Our goal is an effective electron mass of 1.3 mₑ, within 0.1 mₑ, among 12 crystals of four elements. We run PBEsol in SIESTA on one candidate at a time. We did not relax the structures with the same method. They had already been relaxed with PBE.

We start from the minimum direct gap of each candidate, which earlier calculations provide. The table shows the values.

| candidate | structure | minimum direct gap (eV) |
|---|---|---|
| BaSrTi2O6 | Imm2 | 2.116 |
| La2ScAlO6 | P4/mmm | 2.852 |
| LuScTa2O8 | P2 | 3.925 |
| Al2Ga4As3P3 | Cm | 1.010 |
| Zr2SiSnO8 | I-4m2 | 3.312 |
| Al3Ga3In2N8 | Pm | 1.043 |
| TiSnPb2O6 | Pmm2 | 1.660 |
| MgCdSn2O6 | R3 | 1.549 |
| LuYGa2O6 | P4/mmm | 3.018 |
| Zr6SiGeO16 | C2 | 3.994 |
| LaYAl2O6 | R32 | 4.532 |
| ZnCdSn2O4 | Cm | 1.134 |

For crystals of four elements, earlier results suggest that the minimum direct gap and the effective electron mass rise together: a larger minimum direct gap mostly means a larger effective electron mass. The choice of candidate follows this rule.

We start with TiSnPb2O6, which gives 0.6 mₑ.

The value is below the target, so we go to a larger minimum direct gap. LuYGa2O6, with 3.018 eV, gives 0.5 mₑ.

The result for LuYGa2O6 breaks the rule of thumb, a reminder that the minimum direct gap is not the only factor. The search continues. Since the result is too low, the next candidate should have a larger minimum direct gap. We take LaYAl2O6 (4.532 eV) and get 1.3 mₑ.

That matches the target within the tolerance, and the search ends with this crystal.